We want the strain along [001] under uniaxial stress at which Li5SbO5 (C2/m) has a uniaxial stress of 2.72 GPa, give or take 0.60 GPa, and find it with PBEsol in VASP. The set of possible runs is fixed: -3, -1.5, +1.5 and +3 %.

The search begins with a run at +3 %, giving 5.27 GPa. As more stretching needs more tensile stress, and the result so far is too high, +1.5 % is tried next. It yields 2.79 GPa. The result lies within the tolerance, which ends the search after two runs.